Tuning the volume per atom of TaN (WC type) by pressure

This page records a search for the pressure that brings the volume per atom of TaN (WC type) to 10.857 Å³ (tolerance 0.020 Å³), using PBE as implemented in VASP. Runs can be carried out at 0, 3, 6 and 12 GPa and at no other settings.

At 0 GPa, the initial calculation yields 10.938 Å³. The result up to this point is too high. Given that pressure lowers the volume per atom, the setting 3 GPa is taken next, and it gives 10.844 Å³. This value meets the target within the tolerance, and the search is therefore complete. An interpolation between the runs places the exact target of 10.857 Å³ near 2.59 GPa.